One by one, 8 sheets that contain phosphorus are calculated with PBEsol in Quantum ESPRESSO, with the goal of finding a net spin moment per atom of 0.49 μB within 0.02 μB.

Earlier calculations provide the mean nearest-neighbour distance for all of the candidates, summarised in the table that follows.

| candidate | mean nearest-neighbour distance (Å) |
|---|---|
| Mn2P2Se5S | 2.2438 |
| MnPSeS2 | 2.1709 |
| MnFeP2O6 | 1.6821 |
| CrPCl | 2.3333 |
| MnFeP2S6 | 2.1329 |
| MnPSe3 | 2.3008 |
| MnFeP2Te6 | 2.4928 |
| CrPSe4 | 2.2662 |

For sheets that contain phosphorus, earlier results indicate that the net spin moment per atom is mostly smaller where the mean nearest-neighbour distance is larger. This relation helps in choosing which candidate to try.

The first candidate is MnFeP2O6, and its net spin moment per atom comes out as 0.90 μB.

As the value is too high, the next candidate should have a larger mean nearest-neighbour distance. For MnPSeS2, with 2.1709 Å, the calculation gives 0.92 μB.

Contrary to the expected tendency, MnPSeS2 lies further from the target. The mean nearest-neighbour distance alone does not decide the outcome, and we continue. Since the value is too high, we move to a crystal with a larger mean nearest-neighbour distance, namely MnFeP2Te6 at 2.4928 Å. Its result is 0.49 μB.

This crystal is therefore the one being looked for, and the search stops.